## Finding the share of Ba replaced by Sr that gives BaO (rock salt) the mean nearest-neighbour distance I want

Which share of Ba replaced by Sr brings the mean nearest-neighbour distance of BaO (rock salt) to 2.754 Å, within 0.009 Å, can be answered with rigid-ion Morse calculations in LAMMPS 22 Jul 2025, and that is what was done here. The choice is restricted to 0, 25, 50, 75 and 100 %, since those are the only settings at which runs can be made.

Starting at 100 %, the calculation yields 2.573 Å. The first run used the setting at the very end of the range, and its result was too low, so the search continued with the settings on the only side left, beginning with 75 %. It gave 2.623 Å.

A straight line through the last two runs reaches the target at about 10 %. The nearest available setting is 0 %, which gives 2.751 Å. That meets the target within the tolerance, so we can stop here.